### Search over shear strain between [110] and [001] for a target product of resistivity and mean free path of Mo (bcc)

Using RPBE in VASP 6.6.1, I searched for the shear strain between [110] and [001] at which Mo (bcc) has a product of resistivity and mean free path of 6.142 ×10⁻¹⁶ Ω m², within 0.004 ×10⁻¹⁶ Ω m². I can only run the calculation at the following settings: 0, +1.5, +3 and +4.5 %.

I started at 0 %, which gives 6.202 ×10⁻¹⁶ Ω m². The first run was at an extreme setting and gave a value that was too high. Only settings on one side of it remain, so I continued with +3 %, which gives 6.119 ×10⁻¹⁶ Ω m².

The linear estimate from the last two runs is about +2.2 %. I used +1.5 %, the nearest setting available, and it gives 6.141 ×10⁻¹⁶ Ω m². This meets the target: at +1.5 % the result is 6.141 ×10⁻¹⁶ Ω m², after three runs in all.